### Finding a target density among crystals that contain aluminium

The task is to find, among 10 crystals that contain aluminium, a crystal with a density of 4.972 g/cm³, give or take 0.070 g/cm³. Calculations with PET-MAD-S 1.6, carried out in UPET 0.3.1, are made for one candidate after another.

Below, the candidates are listed together with their mean atomic mass, which is already known.

```
candidate            mean atomic mass (u)
AlP (wurtzite)                       29.0
Al2GaIn2Sb3As2 (Pm)                  86.8
YScAl2N4 (Cmmm)                      30.5
AlGa3O6 (R3)                         33.2
AlB2N3 (P6_3mc)                      15.1
AlInP2 (R3m)                         50.9
Ti3Nb2Al11 (P4mm)                    39.1
YAlSe3 (R-3c)                        70.6
AlGaAsP (R3m)                        50.7
Al2Ga3InSb6 (Cm)                     92.4
```

For crystals that contain aluminium, earlier results suggest that the mean atomic mass and the density tend to rise together: a higher mean atomic mass mostly comes with a higher density. This guides the choice of candidates.

The first candidate is AlB2N3, and its density comes out as 3.385 g/cm³. That result is too low, so a crystal with a higher mean atomic mass comes next: AlInP2, whose mean atomic mass is 50.9 u. It gives 3.672 g/cm³. The result falls short of the target. We therefore choose Al2GaIn2Sb3As2, with its higher mean atomic mass of 86.8 u, and the calculation gives 5.017 g/cm³. With that, the search is over, since this crystal matches the target within the tolerance after three runs.